At what biaxial strain in the (100) plane would the mean nearest-neighbour distance of Ti2NbCN2 (Amm2) reach 2.1272 Å, within 0.0020 Å? Calculations with PBEsol in VASP were used to find out. Only a fixed set of settings was available for the simulations: -1, -0.5, 0, +0.5 and +1 %.

Starting at 0 %, the calculation returned 2.1198 Å.

With the current value too low, the search drew on a basic fact: stretching a crystal usually moves its atoms apart. Following it, the next run was made at +0.5 % and gave 2.1282 Å. That was close enough to 2.1272 Å, and the search ended after two runs.